**Protocol: finding a chosen shear modulus within a set of crystals that contain oxygen**

Target: a shear modulus of 46.1 GPa, within 2.0 GPa, among 10 crystals that contain oxygen. Method: MACE-MPA-0+D3(BJ) in MACE 0.3.16, one candidate per run.

The table below summarises the formation energy for each candidate, taken from earlier calculations.

<table>
<tr><th>candidate</th><th>formation energy (eV/atom)</th></tr>
<tr><td>LaMg2TaO6 (C2/m)</td><td>-3.0587</td></tr>
<tr><td>La2SeO6 (C2/c)</td><td>-2.6407</td></tr>
<tr><td>Mg3ZnSi2O8 (P-3m1)</td><td>-2.7541</td></tr>
<tr><td>Al2AsPO8 (I-4)</td><td>-2.4831</td></tr>
<tr><td>BaSrZrTiO6 (Pmm2)</td><td>-3.3935</td></tr>
<tr><td>Ba2Zr3HfSn2O12 (Cm)</td><td>-3.0747</td></tr>
<tr><td>RbLiNb2O6 (R3)</td><td>-2.5812</td></tr>
<tr><td>ZnSO4 (F-43m)</td><td>-1.5347</td></tr>
<tr><td>LaTaSn2O6 (R-3)</td><td>-2.5114</td></tr>
<tr><td>Hg2TeO4 (P2/c)</td><td>-0.7071</td></tr>
</table>

The choice of candidates is guided by a trend seen in earlier results for crystals that contain oxygen: where the formation energy is higher, the shear modulus is mostly lower. We start with ZnSO4. Its shear modulus comes out as 9.3 GPa. The value is too low. We move to a lower formation energy and take Mg3ZnSi2O8 (-2.7541 eV/atom), which gives 47.2 GPa. This crystal is the one that was looked for, so the search ends here.